Which of 8 crystals of space group I-4 that contain sulfur has a lattice parameter a of 6.133 Å, within 0.030 Å? The lattice parameter a is calculated with HSE06 in VASP, one candidate at a time.

Each candidate's mean atomic mass is known beforehand:

```
candidate,mean atomic mass (u)
In4SeC2S,74.3
Al4SeC2S,30.4
MgZnGaAgS4,49.4
ScInAg2S4,63.0
ZnCuAgSnS4,60.5
Ga4SeC2S,51.7
CuAgHgSiS4,66.0
Cd4TeSeS2,90.0
```

The choice is guided by a trend seen earlier for crystals of space group I-4 that contain sulfur. Those with a higher mean atomic mass mostly show a larger lattice parameter a. The search begins with Al4SeC2S, whose lattice parameter a is 5.092 Å. The result is too low. We move to a crystal with a higher mean atomic mass, Cd4TeSeS2 (90.0 u), which gives 6.122 Å. That matches the target 6.133 Å within the tolerance, and the search ends after two runs.